**Finding the pressure at which HfN (rock salt) reaches a target maximum zone-centre phonon frequency without LO shift**

Calculations with MACE-MPA-0 in MACE were used to determine the pressure at which HfN (rock salt) attains a maximum zone-centre phonon frequency without LO shift of 400.7 cm⁻¹, within 0.9 cm⁻¹. Within this study, runs can be made at 0, 1.5, 3 and 6 GPa and at no other setting.

The first run, at 0 GPa, gives 396.7 cm⁻¹. 3 GPa was tried next, because the first run, made at the end of the range of settings, gave a value that was too low and left candidates on one side only. It gave 405.8 cm⁻¹. A straight line through the last two runs reaches the target at about 1.3 GPa. The nearest available setting, 1.5 GPa, gives 401.2 cm⁻¹. The result agrees with the target of 400.7 cm⁻¹ within the tolerance, so the search stopped here.

The runs described above are listed below in the order in which they were performed.

| pressure (GPa) | max. phonon at Γ, no LO shift (cm⁻¹) |
|---|---|
| 0 | 396.7 |
| 3 | 405.8 |
| 1.5 | 401.2 |